On the choice of biaxial strain in the (0001) plane for a specified density in Se (P3_121)

For Se (P3_121), the biaxial strain in the (0001) plane is sought at which the density equals 5.448 g/cm³ within a tolerance of 0.020 g/cm³. The calculations use PBE+D3(BJ) in VASP. At settings other than -2, -1, 0, +1 and +2 %, no runs could be done.

The first run, at 0 %, gives 5.368 g/cm³.

The current result is too low, and stretching a crystal usually lowers its density. This fixes the side on which the next setting is chosen. At -1 % the calculation gives 5.454 g/cm³.

With this value the tolerance is met, and the search is complete.